The task is to find which of 14 crystals of four elements has an effective electron mass of 0.47 mₑ, within 0.02 mₑ. The effective electron mass is calculated for one candidate at a time with PBE in SIESTA. Structures were taken from a prior relaxation with PBEsol.

Values of minimum direct gap for each candidate, from earlier calculations, are listed below.

| candidate | structure | minimum direct gap (eV) |
|---|---|---|
| La2YAlO6 | P4/mmm | 1.80 |
| Sr2HfPbO6 | Pmm2 | 1.28 |
| ZrHfSi2O8 | Amm2 | 3.03 |
| InCdSbS4 | I-4 | 1.48 |
| In8SiGeO16 | P-1 | 1.18 |
| Ga3In2As3P2 | Cm | 0.60 |
| Be3CdSe2S2 | R3m | 1.37 |
| Zn5TeSe3S | Imm2 | 1.34 |
| Ca2ZrSnO6 | Amm2 | 3.27 |
| SrCaHf2O6 | P4/mmm | 3.79 |
| MgCdSeS | R3m | 1.87 |
| Mg2Al3InO8 | R-3m | 3.70 |
| SrZrAl2O6 | P4/mmm | 2.36 |
| Sc3Al2InN6 | P3m1 | 1.39 |

Among crystals of four elements, a larger minimum direct gap has mostly been found together with a larger effective electron mass in earlier results. This trend is used to select candidates.

1. The search starts with Ga3In2As3P2, which gives 0.04 mₑ.
2. Below target. Next is ZrHfSi2O8, with a larger minimum direct gap (3.03 eV). Result: 0.40 mₑ.
3. A straight line through the last two results puts the target at a minimum direct gap of about 3.50 eV. Of the remaining candidates, Mg2Al3InO8 comes nearest (3.70 eV), and it gives 0.35 mₑ.
4. The result for Mg2Al3InO8 moved away from the target, contrary to the rule of thumb, so the minimum direct gap is not the only factor. The search continues. Since the value is below the target, SrCaHf2O6 is chosen next for its larger minimum direct gap of 3.79 eV. It yields 0.48 mₑ.

This is the required crystal. The search is complete after four runs.